Searching crystals that contain titanium for a given volume per atom

One of 13 crystals that contain titanium is to be found whose volume per atom is 11.582 Å³, to within 0.200 Å³. PBEsol calculations in the unnamed plane-wave code treat one candidate at a time.

The table lists the known mean atomic mass of each candidate.

```
candidate           mean atomic mass (u)
Zr3HfTi2N6 (Cm)                     52.7
Ti3C2F (P-4m2)                      31.1
TiPt3 (Cu3Au type)                 158.3
TiNbMo2 (P2/m)                      83.2
Ti4Ni5SiGe2 (C2)                    54.9
BaSrZrTiO6 (Pm)                     46.0
HfTiO4 (P2/c)                       48.4
TiIrSi (P-62m)                      89.4
TiW (Fd-3m)                        115.9
Ti2NbVO8 (Pmmm)                     30.6
Zr2Ti2VN5 (Imm2)                    39.9
CaZrTiPbO6 (Pmm2)                   48.2
TiVC (R3m)                          36.9
```

Guide: among crystals that contain titanium, earlier results link a higher mean atomic mass with a larger volume per atom in most cases.

For BaSrZrTiO6, the first candidate, the volume per atom is 13.410 Å³.

To lower the result, the next crystal has a lower mean atomic mass: Ti2NbVO8, 30.6 u, giving 10.567 Å³.

By a straight line through the last two points, the target lies near a mean atomic mass of 36.1 u. TiVC, with 36.9 u, comes closest and gives 11.713 Å³.

With 11.713 Å³, TiVC meets the target. The search took three runs.